This memo describes a search among 13 crystals that contain cadmium for a crystal whose melting point is 854.3 K, within 20.0 K. Each candidate is calculated in turn with r2SCAN in VASP 6.6.1. Melting points come from a machine-learned potential, with a correction to r2SCAN. For each candidate, the formation energy has been calculated before. These values are collected in the table below.

```
candidate     structure  formation energy (eV/atom)
CdSiAs2           I-42d                       -0.20
CdP2             I4_122                       -0.18
CdCu2SnSe4        I-42m                       -0.45
CdSnP2            I-42d                       -0.17
CdAs2            I4_122                       -0.15
CdS            wurtzite                       -0.80
CdF2           fluorite                       -2.49
CdGeP2            I-42d                       -0.16
CdSiP2            I-42d                       -0.28
CdGeAs2           I-42d                       -0.15
CdTe        zinc blende                       -0.56
CdS         zinc blende                       -0.80
CdTe           wurtzite                       -0.56
```

In earlier results for crystals that contain cadmium, the formation energy and the melting point mostly move in opposite directions, so that a higher formation energy tends to mean a lower melting point. The candidates are picked with this in mind. The first candidate is CdSnP2, and its melting point comes out at 965.7 K. The result is above the target. We therefore move to a crystal with a higher formation energy, namely CdAs2 (-0.15 eV/atom), which gives 862.8 K. This crystal meets the requirement, and the search ends here.